**Finding the share of Se replaced by S that gives ZnSe (zinc blende) the wanted lattice parameter a**

Let's find which share of Se replaced by S brings the lattice parameter a of ZnSe (zinc blende) to 3.948 Å, within 0.010 Å. The calculations use r2SCAN in VASP. Runs exist for 0, 33.3, 66.7 and 100 %. Those are the only settings we can pick from.

So first we try 66.7 %. That gives 3.876 Å.

We're below the target, and from one run we can't see which way to go. The next run, at 33.3 %, gives 3.941 Å.

That is within the tolerance, so the search ends here, after two runs.